# Finding the biaxial strain in the (001) plane that gives YZr2Al3Ni3 (Imm2) a target volume per atom

The goal is a volume per atom of 16.516 Å³, within 0.040 Å³, for YZr2Al3Ni3 (Imm2), and the setting we vary is the biaxial strain in the (001) plane. All runs use MACE-MPA-0 in MACE. The settings open to us are -2.4, -1.2, 0, +1.2 and +2.4 %, and no runs are possible in between.

At -2.4 %, the first calculation yields 16.324 Å³. Our current value is too low. Physics points the way here: stretching a crystal usually gives it more volume. Following that, we moved to 0 % and obtained 16.719 Å³.

A linear estimate based on the last two runs suggests about -1.2 %, so the next run is at -1.2 %, which comes out at 16.517 Å³. The result is within the tolerance, which completes the search after three runs.

Below, each run mentioned in the text appears once, in the same order as it was made.

| strain (%) | volume per atom (Å³) |
|---|---|
| -2.4 | 16.324 |
| 0 | 16.719 |
| -1.2 | 16.517 |